Using PBE in Quantum ESPRESSO, we calculate the substitution energy of 11 phosphorus-doped crystals one after the other until one of them comes within 0.2 eV of -2.4 eV. The table below gives the change in volume per atom for each candidate, taken from earlier calculations.

```
candidate  crystal structure                     defect  change in volume (%)
PdS                   P4_2/m  P-doped, cell of 32 atoms                   0.0
Zr3CN2                  C2/m  P-doped, cell of 24 atoms                   3.5
TaWSi2C4                P3m1  P-doped, cell of 32 atoms                   2.8
Zr3O                    R-3c  P-doped, cell of 32 atoms                   2.8
Si4GeC3                P-43m  P-doped, cell of 32 atoms                  -1.6
Si5Sn                   P3m1  P-doped, cell of 24 atoms                  -0.5
Cd2SnO4                 Imma  P-doped, cell of 28 atoms                   3.4
Si3Ge                     Pm  P-doped, cell of 24 atoms                  -0.7
NbMoCN                P6_3mc  P-doped, cell of 32 atoms                   2.6
Hf3TiC4                 R-3m  P-doped, cell of 32 atoms                   2.6
SiC                      R3m  P-doped, cell of 40 atoms                  -0.5
```

For phosphorus-doped crystals, earlier calculations show that the substitution energy is mostly higher where the change in volume per atom is larger. We made use of this trend when choosing candidates.

1. Our first candidate, P-doped Zr3CN2, gives a substitution energy of 1.2 eV.
2. To bring the value down, we take P-doped SiC, which has a smaller change in volume per atom (-0.5 %). This gives 1.8 eV.
3. With P-doped SiC the value went the wrong way, contrary to the rule of thumb. This shows that the change in volume per atom alone does not decide the result, and the search goes on. Since the value is too high, the next choice is P-doped Si4GeC3, with a smaller change in volume per atom of -1.6 %. Its result is -2.5 eV.

This crystal therefore meets the requirement, which completes the search after three runs.